**Finding the pressure that sets the lattice parameter c of Zr3Hf2O10 (R-3m)**

The question is at which pressure the lattice parameter c of Zr3Hf2O10 (R-3m) reaches 43.59 Å, within 0.02 Å. Calculations with PET-MAD-S 1.6+D3(BJ) in UPET answer it. Runs are available only at 0, 2, 4 and 6 GPa.

At 6 GPa, the first run gives 43.48 Å. The last result was too low. The next setting was chosen on the side indicated by a known effect. That effect is that pressure usually shortens the lattice parameters. With 4 GPa, the value is 43.58 Å. This value lies close enough to the target of 43.59 Å. The search is complete.